The aim here is to find the biaxial strain in the (0001) plane at which the density of SiC (P-6m2) equals 2.317 g/cm³ to within 0.007 g/cm³. The calculations use rev-vdW-DF2 as implemented in Quantum ESPRESSO. Calculations are available only at 0, +1.2, +2.4 and +3.6 %.

At 0 %, the starting point, the value is 2.414 g/cm³.

It is known that stretching a crystal usually lowers its density. Given a result that is too high, the search continued with +1.2 %, which gave 2.364 g/cm³.

A linear estimate from the last two runs places the target near +2.3 %. The closest setting that can be used is +2.4 %, and it yields 2.316 g/cm³.

The search ends at +2.4 % with a value of 2.316 g/cm³, which lies within the tolerance.